# Selecting from crystals that contain aluminium by formation energy

Sought here is a crystal among 9 crystals that contain aluminium with a formation energy of -0.4801 eV/atom, within 0.0400 eV/atom. Values come from PET-MAD-S 1.6+D3(BJ) in UPET 0.3.1, one candidate at a time. For guidance, the known mean atomic mass of each candidate appears in the following table.

| candidate | mean atomic mass (u) |
|---|---|
| AlBN2 (Pmn2_1) | 16.5 |
| AlInAsP (Pmn2_1) | 61.9 |
| AlAsS4 (I-4) | 38.4 |
| Al3GaP4 (P6_3mc) | 34.3 |
| Al2Ga3Sb3As2 (Imm2) | 77.8 |
| ScAl3B2N6 (P1) | 19.3 |
| AlGa3In3As7 (R3m) | 78.9 |
| AlGaIn2P4 (Cm) | 56.3 |
| AlN (wurtzite) | 20.5 |

Guiding the choice is a trend from earlier results for crystals that contain aluminium: those with a higher mean atomic mass mostly have a higher formation energy.

For AlN, the first candidate, the formation energy is -1.6904 eV/atom.

That is too low, so a crystal with a higher mean atomic mass is next: Al2Ga3Sb3As2, whose mean atomic mass is 77.8 u. It gives -0.3007 eV/atom.

With the value too high, AlInAsP is tried next for its lower mean atomic mass of 61.9 u. Result: -0.4997 eV/atom.

The search ends here, after three runs: this crystal meets the target, -0.4801 eV/atom.